This section searches 11 crystals of three elements for a minimum direct gap of 0.76 eV within 0.10 eV, calculating one candidate at a time with PBE+D3(BJ) in VASP.

The following table lists the candidates together with their mean nearest-neighbour distance, taken from earlier calculations.

| candidate | mean nearest-neighbour distance (Å) |
|---|---|
| LaTaCl8 (P2) | 2.43 |
| SiGeO4 (Cmmm) | 1.82 |
| ZrHf3S8 (P-3m1) | 2.54 |
| CsSnBr3 (cubic perovskite) | 3.14 |
| NaHS (P2_1/m) | 1.76 |
| CaZnO2 (I4_1/amd) | 2.10 |
| MgH2O2 (P-3m1) | 1.20 |
| TiPI (P3m1) | 2.56 |
| Mo2TeS3 (P3m1) | 2.46 |
| Mo2TeS3 (Cm) | 2.45 |
| InB7N8 (Amm2) | 1.48 |

In earlier results for crystals of three elements, the mean nearest-neighbour distance and the minimum direct gap mostly move in opposite directions, a larger mean nearest-neighbour distance corresponding to a smaller minimum direct gap. This trend directs the search.

The first calculation, for CsSnBr3, yields a minimum direct gap of 0.47 eV.

The result falls short of the target. The next candidate is therefore TiPI, whose mean nearest-neighbour distance is smaller at 2.56 Å. Its result is 0.72 eV.

The crystal thus meets the target of 0.76 eV, and no further candidate is examined.